### Setting biaxial strain in the (001) plane to obtain a target volume per atom for GeSn3O8 (C2/m)

The question was which biaxial strain in the (001) plane gave GeSn3O8 (C2/m) a volume per atom of 11.34 Å³, within 0.03 Å³. It was answered with calculations using PBEsol in VASP. Only the settings -3, -1.5, 0, +1.5 and +3 % were available for the runs.

The search began at 0 %, which gave 11.48 Å³. At this point the result was too high. It is known that stretching a crystal usually gives it more volume. The search therefore moved to -1.5 %, which gave 11.34 Å³. This was within the tolerance of the target, and the search ended after two runs.